### The shear modulus of crystals that contain cadmium and how to select by it

We want to find, among 9 crystals that contain cadmium, a crystal with a shear modulus of 16.48 GPa, allowing 1.00 GPa either way. The shear modulus is calculated one candidate after another with SevenNet-l3i5 in SevenNet.

For each candidate, the mean nearest-neighbour distance has been calculated before, and we gather these values in the table below.

```
candidate	structure	mean nearest-neighbour distance (Å)
CdCuO2	P4/mmm	2.0743
MgCd2Hg3Se6	P3m1	2.6799
Mg3Zn2CdO6	P3m1	2.0159
MgZn2CdO4	Amm2	2.0163
MnCdTe2	P312	2.9360
CdP4	P2_1/c	2.2957
Cd2AuPtGe2	R-3m	2.7092
Cd5Se4S	R3m	2.6522
MgZn3Cd2O6	R3	2.0280
```

For crystals that contain cadmium, earlier results indicate that mean nearest-neighbour distance and shear modulus mostly run against each other. A larger mean nearest-neighbour distance tends to mean a smaller value of shear modulus, and we let this steer the search. The first candidate is Cd2AuPtGe2, and its shear modulus comes out as 7.36 GPa. Since the result is too low, we choose CdP4, whose mean nearest-neighbour distance of 2.2957 Å is smaller. The calculation gives 16.29 GPa. With this result the search ends, since the crystal matches the target of 16.48 GPa.